The aim was to find the share of Ba replaced by Ca at which the lattice parameter a of Ba3SrNb2O9 (P-3m1) came to 5.859 Å, within 0.010 Å. The runs used r2SCAN in the unnamed code. Only a fixed set of settings was available for the simulations: 0, 33.3, 66.7 and 100 %.

Starting at 100 %, the calculation returned 5.664 Å.
The first run had used the setting at one end of the range, and its value came out too low. That left only settings on one side, so the next run used 33.3 %, which gave 5.853 Å.
The value was within the tolerance of the target, which ended the search after two runs.